### Ca2ZnN2 (I4/mmm): the share of Ca replaced by Sr that gives a chosen transverse speed of sound

The transverse speed of sound of Ca2ZnN2 (I4/mmm) is to be brought to 3.332 km/s, within 0.040 km/s, by choosing the share of Ca replaced by Sr. The calculations use VASP 6.6.1 with PBEsol. Calculations can be done at 0, 25, 50, 75 and 100 % and at no other setting.

The first run, at 100 %, gives 2.796 km/s. A value that is too low at the outermost setting leaves a single direction open. The search therefore continues with 50 % and obtains 3.085 km/s.

A straight line through the last two runs reaches the target at about 7 %. The nearest setting available is 0 %, which gives 3.611 km/s. By a linear estimate from the last two runs, the target lies at about 27 %. The next run is at 25 %, the nearest available setting, and gives 3.314 km/s. The result lies close enough to 3.332 km/s, so the search stops after four runs.